Target: effective hole mass of 0.644 mₑ, tolerance 0.070 mₑ. Candidates: 11 crystals that contain aluminium. Method: PBEsol. Program: SIESTA. Calculations are made one candidate at a time.

Values of minimum direct gap for all candidates are available from earlier calculations and are given in the table.

| candidate | structure | minimum direct gap (eV) |
|---|---|---|
| YAl3O6 | R3 | 5.00 |
| YAlN2 | P4/mmm | 0.43 |
| AlIn6As2P5 | R3m | 0.40 |
| Al2InBN4 | P-42m | 2.06 |
| LaAlPbO4 | I4mm | 2.38 |
| Al3As2P | P3m1 | 2.19 |
| Al3In2AsP4 | R3m | 1.78 |
| Al2O3 | R-3 | 5.71 |
| ScAlIn2N4 | I-4m2 | 1.01 |
| Al2GaSb3 | P3m1 | 0.56 |
| MgAlInO4 | R3m | 2.76 |

Selection rule, valid for crystals that contain aluminium: a larger minimum direct gap mostly indicates a larger effective hole mass, according to earlier results. The search begins with Al3In2AsP4, which gives 0.262 mₑ. The value is too low. MgAlInO4, with its larger minimum direct gap of 2.76 eV, is calculated next and yields 2.540 mₑ. Linear estimate: target at minimum direct gap ≈ 1.94 eV. Nearest remaining candidate: Al2InBN4, minimum direct gap 2.06 eV. Result: 0.544 mₑ. From a linear estimate, the target corresponds to a minimum direct gap near 2.10 eV. Al3As2P, with 2.19 eV, is the nearest remaining choice and gives 0.267 mₑ. The result for Al3As2P moved away from the target, contrary to the rule of thumb. Minimum direct gap therefore does not determine the outcome alone. The search continues. Since the value falls short of the target, the search moves to a larger minimum direct gap. LaAlPbO4, at 2.38 eV, gives 0.620 mₑ. The result agrees with the target of 0.644 mₑ within the tolerance. This crystal is therefore the one sought, found after five runs.